### Screening of crystals that contain tellurium by longitudinal speed of sound

Among 17 crystals that contain tellurium, a crystal with a longitudinal speed of sound of 2.583 km/s, to within 0.050 km/s, was sought. Candidates were calculated one after another with PBE+D3(BJ), using CP2K 2026.2.

The following table records the mean nearest-neighbour distance of the candidates, taken from calculations made earlier.

| candidate | structure | mean nearest-neighbour distance (Å) |
|---|---|---|
| K2AlInTe4 | I-42m | 2.9120 |
| InTlTe5 | I-4 | 2.8902 |
| LiIn2CuTe4 | I-4 | 2.6562 |
| Tl2Te5 | I4/m | 2.9483 |
| Cd4TeSe2S | P3m1 | 2.6439 |
| Cd4TeSe3 | P-43m | 2.6901 |
| Cd2TeSe | P-4m2 | 2.7177 |
| Cs5KTe2H2 | I4/mmm | 3.0949 |
| Zn4Te3Se | P-43m | 2.5592 |
| In2Te5 | I4/m | 2.8756 |
| Cd6Te4SeS | P3 | 2.6825 |
| Cd4Te3Se | P-43m | 2.7427 |
| LiAgTe | half-Heusler | 2.8180 |
| CdTe | zinc blende | 2.8374 |
| Bi2TeO2 | I4/mmm | 2.5765 |
| CdHgTeS | P-4m2 | 2.6474 |
| LiInTe2 | I-42d | 2.7204 |

Earlier results for crystals that contain tellurium showed that those with a larger mean nearest-neighbour distance mostly had a lower longitudinal speed of sound, and this guided the choice of candidates.

Starting with Cd4Te3Se, the calculation gave 3.199 km/s.

The value lay above the target, so the search moved to a larger mean nearest-neighbour distance. For K2AlInTe4, with 2.9120 Å, the calculation gave 2.980 km/s.

To lower the result, a candidate with a larger mean nearest-neighbour distance was selected, namely Cs5KTe2H2 (3.0949 Å). It gave 2.563 km/s.

This result identified the crystal that had been sought, after three runs.